Screening crystals that contain tin for a set minimum direct gap

We have 10 crystals that contain tin and want one with a minimum direct gap of 1.17 eV, give or take 0.10 eV. Each candidate gets its own HSE06 calculation in VASP. A prior relaxation with r2SCAN fixes the crystal structures used here. The search can draw on the mean atomic mass, known for all candidates and listed below.

```
candidate      structure  mean atomic mass (u)
TaAlSn2O6          Fm-3m                    54
Rb2SnF6            Fm-3m                    45
ScAuSn      half-Heusler                   120
BaZrHfSnO6           I-4                    62
Si4Ge11Sn             Pm                    64
SiSn         zinc blende                    73
Tl2SnCl6           Fm-3m                    82
SrSnO3            I4/mcm                    51
SnTe         zinc blende                   123
Sr3HfSn2O9        P4/mmm                    55
```

Earlier results for crystals that contain tin show that those with a higher mean atomic mass mostly have a smaller minimum direct gap. This trend guides the choice of candidates.

First up is Rb2SnF6, yielding 7.95 eV.

To bring the value down, we try SnTe, with a mean atomic mass of 123 u, which is higher. It returns 1.13 eV.

That matches the target of 1.17 eV, and the search ends after two runs.